The question was which of these 9 crystals that contain magnesium has a formation energy of -1.29 eV/atom, give or take 0.04 eV/atom. I ran the candidates one by one with SevenNet-0 in SevenNet.

The table lists the volume per atom of every candidate. These values come from earlier calculations.

| candidate | structure | volume per atom (Å³) |
|---|---|---|
| Mg3As2 | Pn-3m | 24.1 |
| Mg3CdS4 | Amm2 | 24.9 |
| CaMg2CdSe4 | Cm | 29.8 |
| MgIn2O4 | I4/mmm | 12.2 |
| Mg4CdS5 | R3m | 23.7 |
| Mg4SiSnO8 | C2/m | 11.0 |
| Mg2Cu3O5 | Imm2 | 11.0 |
| Mg3CuO4 | P2/m | 9.6 |
| MgCu2SiO4 | P-3m1 | 10.9 |

Among crystals that contain magnesium, a larger volume per atom mostly goes with a higher formation energy. That guides the choice here. The first run was for Mg3As2. It gave a formation energy of -0.50 eV/atom. The value was too high, so the next candidate needed a smaller volume per atom. Mg4SiSnO8 has 11.0 Å³. Its result was -2.48 eV/atom. That falls short. A crystal with a larger volume per atom should help, so I ran Mg4CdS5, whose volume per atom is 23.7 Å³. It gave -1.26 eV/atom. This one fits, so I stopped here.